This section determines the biaxial strain in the (0001) plane at which the density of AlCuO2 (P6_3/mmc) reaches 5.38 g/cm³, within 0.02 g/cm³. The question is answered by calculations with rigid-ion Morse in LAMMPS 22 Jul 2025. Only the settings -2, -1, 0, +1 and +2 % are accessible to calculation.

The first run, at 0 %, gives 5.17 g/cm³. The result so far is too low. The relation that stretching a crystal usually lowers its density determines the side on which the search continues, and the calculation at −1 % yields 5.27 g/cm³. The last two runs, joined by a straight line, indicate the target at roughly −2.1 %. The closest setting that can be used is −2 %, where the result is 5.37 g/cm³. With this result the target of 5.38 g/cm³ is met within the tolerance, and the search is complete.